For In5SbP4 (I-4m2), the strain along [100] under uniaxial stress that gives a uniaxial stress of 1.21 GPa, within 0.10 GPa, is sought here with GFN1-xTB in tblite. Calculations can be carried out only at the following settings: -2, -1, +1 and +2 %.

The search starts at −2 %, which gives −1.25 GPa. So far the result is too low, and more stretching needs more tensile stress. This points to +1 % as the next setting, which yields 0.59 GPa.

From a linear estimate through the last two runs, the target lies near +2.0 %. The run at +2 %, the closest available, gives 1.20 GPa. That result lies within the tolerance, so the search stops here after three runs.